## Screening crystals that contain scandium by band gap

The question is which of 9 crystals that contain scandium has a band gap of 6.70 eV, within 0.10 eV. We calculate the band gap one candidate at a time with GLLB-SC in GPAW. We did not relax the structures in this step. That had already been done with PBEsol. For reference, the known values of mean atomic mass are:

| candidate | structure | mean atomic mass (u) |
|---|---|---|
| MgSc2S4 | spinel | 35 |
| Sc2TiSiO7 | Cm | 25 |
| YSc2Ga3N6 | C2 | 39 |
| ScAgSe2 | P-3m1 | 78 |
| ScAlO3 | R3m | 24 |
| ScGaO3 | P6_3/mmc | 33 |
| YScNb2O8 | P2 | 37 |
| Rb2ScTlCl6 | Fm-3m | 63 |
| ScNbO4 | P-4m2 | 34 |

Within crystals that contain scandium, the band gap is mostly smaller when the mean atomic mass is higher, based on earlier results. We lean on that here.

We start with ScNbO4. Its band gap is 4.02 eV.

We fell short, so the next pick has a lower mean atomic mass. That is ScAlO3, with 24 u, giving 7.28 eV.

A straight line through the last two results puts the target at a mean atomic mass of about 26 u. Of the crystals left, Sc2TiSiO7 comes nearest, at 25 u, and it gives 6.76 eV.

That matches the target of 6.70 eV, and the search ends with this crystal.